The target is an ionisation energy of 5.6 eV, within 0.1 eV, among 8 films that contain mercury. We evaluate the candidates singly with LDA in CP2K 2026.2.

Previous calculations supply the mean nearest-neighbour distance for each candidate, listed here.

| candidate | crystal structure | film | mean nearest-neighbour distance (Å) |
|---|---|---|---|
| Cd2HgTe2Se(11-20) | P3m1 | 9.0 Å | 2.68 |
| HgGeSb2(11-20) | R3m | 4.5 Å | 2.59 |
| Zn3Hg2SeS4(010) | Imm2 | 5.9 Å | 2.34 |
| Hg2TeS(11-20) | R3m | 8.8 Å | 2.55 |
| HgSO4(100) | Pmn2_1 | 13.1 Å | 1.61 |
| Zn5Cd3Hg2O10(11-20) | – | 8 Å, Hg at the surface | 1.95 |
| HgZnTe2(11-20) | R3m | 8.9 Å | 2.63 |
| Cd2HgTe2S(010) | Imm2 | 6.7 Å | 2.63 |

Earlier results for films that contain mercury show that those with a larger mean nearest-neighbour distance mostly have a lower ionisation energy. This guides the choice of candidates.

We begin with Hg2TeS(11-20), which gives 5.2 eV. Too low. The next candidate, Zn3Hg2SeS4(010), has a smaller mean nearest-neighbour distance (2.34 Å) and yields 5.4 eV. The value falls short, so we move to Zn5Cd3Hg2O10(11-20), with a smaller mean nearest-neighbour distance of 1.95 Å. It returns 6.4 eV. After three runs, the search ends without a match. The results so far and the search rule place the mean nearest-neighbour distance of the wanted crystal between 1.95 Å and 2.34 Å, yet none of the untried candidates falls in that range. The closest result belongs to Zn3Hg2SeS4(010), at 5.4 eV.